Matching a target shear modulus among crystals that contain gallium

Among 12 crystals that contain gallium, which one reaches a shear modulus of 69.2 GPa, within 2.0 GPa? Calculations with MACE-MPA-0 in MACE 0.3.16 go through them one at a time.

Each candidate's formation energy is available from earlier work, summarised here:

```
candidate       structure  formation energy (eV/atom)
Li4AlGa3O8             C2                     -2.3323
Mg2Sc2AlGaO8           Pm                     -3.0397
AlGa4InN6            P3m1                     -0.5499
AlGaIn2Sb2As2        Fmm2                     -0.2045
Ga3Fe3N4Cl4          Imm2                     -0.2602
Ga2In4Sb2AsP3          Cm                     -0.2011
GaInS3                R3c                     -0.4885
SrGa3          Cu3Au type                     -0.2205
ScNbGa2Sb2           Amm2                     -0.3203
AlGa3Au2            Pn-3m                     -0.2821
Ga6Sb5As               Cm                     -0.1791
LiGaSiO4             C2/m                     -2.3937
```

Previous results for crystals that contain gallium point to a simple pattern. Where the formation energy is higher, the shear modulus is mostly lower, and the search follows that.

First up is Ga2In4Sb2AsP3, which gives 24.4 GPa.

Below target. Next is Li4AlGa3O8, chosen for its lower formation energy (-2.3323 eV/atom), and it gives 45.6 GPa.

Too low, so the next pick has a lower formation energy. That is Mg2Sc2AlGaO8, at -3.0397 eV/atom, and it comes out at 69.8 GPa.

This is the crystal we were looking for, found after three runs.